### Effective hole mass of crystals of space group I-42d: screening for a target value

Which of 10 crystals of space group I-42d has an effective hole mass of 0.25 mₑ, within 0.06 mₑ? The effective hole mass is calculated with r2SCAN in the unnamed plane-wave code, one candidate at a time. The band gap of each candidate, taken from earlier calculations, is listed below.

| candidate | band gap (eV) |
|---|---|
| Mg2ZrO4 | 4.360 |
| GaCuTe2 | 0.724 |
| BeGeN2 | 3.793 |
| MgSiAs2 | 1.526 |
| ZnSnP2 | 1.252 |
| YCuTe2 | 1.337 |
| ZnBeS2 | 3.562 |
| In2AsP | 0.544 |
| InAgS2 | 0.819 |
| Lu2SnTe | 0.547 |

For crystals of space group I-42d, a larger band gap has mostly been found together with a larger effective hole mass in earlier results. The next candidate was selected on this basis.

The search begins with ZnSnP2, which gives 0.18 mₑ. This is too low, so a crystal with a larger band gap is taken next: MgSiAs2, with 1.526 eV. It gives 0.26 mₑ. With this result the search ends, since this crystal is the one being looked for.